## Adjusting the share of W replaced by Nb to set the mean nearest-neighbour distance of WSeS (C2/m)

This section asks which share of W replaced by Nb gives WSeS (C2/m) a mean nearest-neighbour distance of 2.4513 Å, within 0.0020 Å. Each run is a PBE+D3(BJ) calculation in the unnamed code. Runs are only possible at the following settings: 0, 37.5, 62.5, 75 and 100 %.

Our first run is at 37.5 % and gives 2.4567 Å. This is too high, and a single run does not show which way to go, so a second run follows at 62.5 %. It gives 2.4644 Å.

That moved away from the target, so we turn around and try 0 %, which yields 2.4470 Å. The target of 2.4513 Å falls in the gap between two neighbouring settings, 0 % and 37.5 %. Since neither result is within the tolerance, there is no setting to report. The best available is 0 %, which gives 2.4470 Å, and a linear estimate between the two places the target at about 17 %.